We ask at which thickness of a film with (010) faces the electron affinity of Bi2O3 (P2_1/c) reaches 2.978 eV, within 0.020 eV. We answer this with PBEsol calculations in GPAW 26.7.0. Calculations are available only at 4, 8.1, 12.1 and 16.2 Å.

We begin with 4 Å, which gives 2.269 eV.

A value that is too low results from the first, extreme setting. Only the settings on one side stay in play. 12.1 Å follows and gives 2.981 eV.

The target is met at 12.1 Å, with 2.981 eV. The search used two runs in total.